Finding the pressure at which BaClF (P4/nmm) reached a chosen effective hole mass

We searched for the pressure at which BaClF (P4/nmm) had an effective hole mass of 1.48 mₑ, allowing a deviation of 0.01 mₑ. All runs used r2SCAN in VASP 6.6.1. We restricted ourselves to 0, 0.5, 1 and 2 GPa, because no calculations could be carried out at any other setting.

We began with a run at 0 GPa, which gave 1.60 mₑ. We had started at one end of the range, and the result there was already too high. Because no setting lay further out on that side, the search could only continue in the other direction. The next run used 1 GPa and returned 1.54 mₑ. Using a linear estimate from the last two runs, we expected the target at about 2.00 GPa. The run at 2 GPa, the nearest available setting, gave 1.48 mₑ. The value lay within the tolerance, and the search was complete after three runs.

To review the procedure, the table below shows every run in the order in which it was performed.

```
pressure (GPa)	hole mass (mₑ)
0	1.60
1	1.54
2	1.48
```